Among 13 crystals of space group C2, a crystal is sought whose band gap lies within 0.08 eV of 1.19 eV. The band gap is obtained candidate by candidate from HSE06 calculations in VASP 6.6.1. The search can draw on the mean atomic mass, which is known for each candidate and listed below.

```
candidate      mean atomic mass (u)
Zn4SiSn3P8                       56
Cd2CuAg3I8                      116
Al8Ga2SbAs5P4                    49
LaYSi2O7                         36
MgBe3Ge4P8                       37
Zn2GePbAs4                       89
Ga2Ag2TeSe3                      90
Ga2Cu2Te3S                       85
In2Cu2Te3S                       96
Al2Ag2S3O                        48
La2TaNbS8                        67
Hf3Si3N8                         52
Cd2Si2SbAs3                      78
```

For crystals of space group C2, a higher mean atomic mass has mostly been accompanied by a smaller band gap in earlier results. This relation is used to direct the search.

The search started from La2TaNbS8, for which the calculated band gap is 1.30 eV.

As the value is too high, the search moved to a higher mean atomic mass, taking Cd2Si2SbAs3 (78 u). The outcome was 1.17 eV.

This crystal meets the requirement, and the search is accordingly closed.